We asked at which biaxial strain in the (100) plane the maximum zone-centre phonon frequency without LO shift of HfPtS4 (P2/m) reaches 347.2 cm⁻¹, to within 0.4 cm⁻¹, and answered this with PBE+D3(BJ) calculations in VASP. Runs could be performed only at -0.75, 0, +0.75 and +1.5 %.

The search begins at -0.75 %, with a result of 349.9 cm⁻¹. Because the first run was made at an extreme setting and its value came out too high, the search can move in one direction only. With +0.75 %, the result is 344.1 cm⁻¹. The linear estimate based on the last two runs is about -0.05 %. At 0 %, the nearest setting available, the result is 347.2 cm⁻¹. This value is close enough to the target of 347.2 cm⁻¹, and no further runs are needed.

The following table gives the complete list of runs, kept in the order in which they were done.

```
strain (%)  max. phonon at Γ, no LO shift (cm⁻¹)
-0.75                                      349.9
0.75                                       344.1
0                                          347.2
```